Finding the biaxial strain in the (0001) plane that gives Li2TaNbO6 (R3) the wanted effective hole mass

We want to find the biaxial strain in the (0001) plane at which Li2TaNbO6 (R3) has an effective hole mass of 2.34 mₑ, give or take 0.02 mₑ. To find it, we run LDA in VASP 6.6.1. We can only run the calculation at a fixed set of settings, namely -1.6, -0.8, 0 and +0.8 %.

Starting at 0 %, the result is 2.53 mₑ. The result is too high. To find out which direction helps, we make a second run at +0.8 %, which comes out at 2.60 mₑ.

A linear estimate from the last two points puts the target near -2.17 %. So we go to -1.6 %, the closest available setting, and get 2.20 mₑ. A straight line through the last two results hits the target at roughly -0.76 %. The nearest setting to that is -0.8 %, which gives 2.34 mₑ. Since this is within the tolerance of the target value, there is no need for another run.